A screen of crystals of two elements by effective hole mass

The goal was to find, among 12 crystals of two elements, a crystal with an effective hole mass of 1.0 mₑ, give or take 0.1 mₑ. Candidates were calculated one by one with LDA in CP2K. All crystal structures had been relaxed beforehand using PBE. The minimum direct gap of the candidates had been calculated before, and the values appear in the table below.

| candidate | minimum direct gap (eV) |
|---|---|
| ZnS (P6_3mc) | 1.732 |
| Ga2S3 (Cc) | 1.431 |
| Ga2Te3 (Cc) | 0.582 |
| ZnS (R3m) | 1.755 |
| TiO2 (Pbca) | 2.206 |
| TiO2 (Pbcn) | 2.502 |
| MgO (P6_3mc) | 3.099 |
| Al2O3 (Ia-3) | 5.177 |
| Si2Ge (Cm) | 0.441 |
| Si7Ge3 (Cm) | 0.849 |
| La2O3 (Ia-3) | 3.528 |
| ZrO2 (Pbcn) | 4.101 |

Previous calculations on crystals of two elements had shown a tendency for the effective hole mass to be larger when the minimum direct gap was larger. That tendency guided which candidate came next. Si2Ge was calculated first. Its effective hole mass came to 0.2 mₑ. The value was too low, pointing to a larger minimum direct gap. The next candidate, ZnS (P6_3mc) with 1.732 eV, gave 0.3 mₑ. The result fell short, so a crystal with a larger minimum direct gap came next. MgO, at 3.099 eV, gave 0.9 mₑ. With that result, the search had found its crystal after three runs.